**Matching a target maximum zone-centre phonon frequency without LO shift among crystals that contain copper**

Calculations with PBEsol in the unnamed plane-wave code were made for one candidate after another, to find among 9 crystals that contain copper one with a maximum zone-centre phonon frequency without LO shift of 208.6 cm⁻¹ within 7.0 cm⁻¹. The mean nearest-neighbour distance of each candidate was known from earlier calculations and is listed in the table below.

| candidate | structure | mean nearest-neighbour distance (Å) |
|---|---|---|
| CuS | P4_2/mmc | 2.27 |
| LiCuS | half-Heusler | 2.37 |
| ThRbCuS3 | Cmcm | 2.56 |
| MgCu2SiSe3S | Cm | 2.27 |
| Cu2HgSnSe4 | I-42m | 2.45 |
| Cu2AgAu | I4/mmm | 2.67 |
| Ga2CuPS2 | I-4m2 | 2.30 |
| InCuAg2 | I-4m2 | 2.84 |
| CaCu2Sn2 | C2/m | 2.65 |

For crystals that contain copper, earlier results showed that the maximum zone-centre phonon frequency without LO shift was mostly lower where the mean nearest-neighbour distance was larger. The search made use of this.

Cu2HgSnSe4 was calculated first and gave 223.9 cm⁻¹. Since the value was above the target, the search moved to a larger mean nearest-neighbour distance with ThRbCuS3, at 2.56 Å, which gave 339.4 cm⁻¹. The result for ThRbCuS3 moved away from the target, against the rule of thumb, so the mean nearest-neighbour distance was not all that counted. The search went on. Since the value was above the target, the search moved to a larger mean nearest-neighbour distance with InCuAg2, at 2.84 Å, which gave 175.7 cm⁻¹. The result fell short of the target, and Cu2AgAu, whose mean nearest-neighbour distance was 2.67 Å, was chosen for its smaller mean nearest-neighbour distance. It gave 210.3 cm⁻¹. With this result, the crystal that had been sought was found after four runs.